This entry searches 9 crystals that contain phosphorus for a minimum direct gap of 1.1 eV within 0.1 eV, calculating one candidate at a time by G0W0@PBE in VASP. Before these calculations I relaxed the crystal structures with a different method, r2SCAN. Each candidate's mean atomic mass is given below. These values are known before the search starts.

```
candidate   structure  mean atomic mass (u)
GaIn5P6          P3m1                  69.1
AlIn2P3         I-4m2                  58.3
Li5PS4Cl2        Amm2                  22.1
Ga2In2AsP3         Pm                  67.1
CaLiP           P-62m                  26.0
Ga3InP4         P-4m2                  56.0
B3AsP2          I-4m2                  28.2
Li2AsPS6           Cm                  31.2
Si3P4           P-43m                  29.7
```

Among crystals that contain phosphorus, a higher mean atomic mass has mostly gone with a smaller minimum direct gap in earlier results. I let this guide which candidate to try.

The first candidate is Ga3InP4, and its minimum direct gap comes out as 2.0 eV. Since the result lies above the target, I choose a candidate with a higher mean atomic mass. It is GaIn5P6 (69.1 u), and the result is 1.1 eV. With this result the crystal matches the target, and I stop.